Which of 9 crystals that contain zinc has a band gap of 3.10 eV, within 0.10 eV? The band gap is calculated for one candidate at a time, with r2SCANh in VASP. The geometries come from an earlier relaxation with PBE.

Each candidate's mean atomic mass is known beforehand, as listed below.

| candidate | structure | mean atomic mass (u) |
|---|---|---|
| ZnSO4 | F-43m | 27 |
| MgZnSeS | Pmm2 | 50 |
| Ti2ZnGeO6 | R3 | 33 |
| ZnAl2O4 | spinel | 26 |
| ZnSnAs2 | I-42d | 83 |
| ZnCdTe2 | P-4m2 | 108 |
| ZnSnO3 | R32 | 46 |
| Zn2Cd2SeS3 | Amm2 | 66 |
| ZnGeO3 | Ibam | 37 |

Earlier results for crystals that contain zinc suggest a rule. A higher mean atomic mass mostly comes with a smaller band gap. Candidates were chosen with this in mind.

The search starts with ZnGeO3. The result is 3.80 eV.

This is too high. A crystal with a higher mean atomic mass is next. This is MgZnSeS, with a mean atomic mass of 50 u. It gives 3.14 eV.

This crystal is the one sought. The search needed two runs in total.